# Controlling the minimum direct gap of Si4SnC5 (R3m) with the shear strain between [1-100] and [0001]

The task is to find the shear strain between [1-100] and [0001] that gives Si4SnC5 (R3m) a minimum direct gap of 2.577 eV within 0.002 eV. Each run is a PBE calculation in VASP. Calculations can only be done at 0, +2.25, +4.5 and +6.75 %.

The first run is at 0 % and gives 2.582 eV.
The opening run was at the limit of the settings and gave too high a value. All other settings are therefore on the same side, and +2.25 % came next. It returned 2.577 eV.
This is close enough to 2.577 eV, and the search ends after two runs.